Here we look for the thickness of a film with (110) faces at which the mean nearest-neighbour distance of GaP (zinc blende) equals 2.3683 Å, within 0.0020 Å, based on PBE calculations in the unnamed plane-wave code. Runs are available only at the following settings: 3.9, 7.8, 11.7 and 15.6 Å.

The search starts at 7.8 Å, which gives 2.3570 Å. The result falls short of the target. A second run at 11.7 Å is needed to see which way to go, and it gives 2.3626 Å. That moved in the right direction, though not far enough. The next run, at 15.6 Å, gives 2.3677 Å. The run at 15.6 Å, with 2.3677 Å, meets the target. The search needed three runs.

Each run described above appears in the table below, in the order in which it was carried out.

```
thickness (Å)  mean nearest-neighbour distance (Å)
7.8                                         2.3570
11.7                                        2.3626
15.6                                        2.3677
```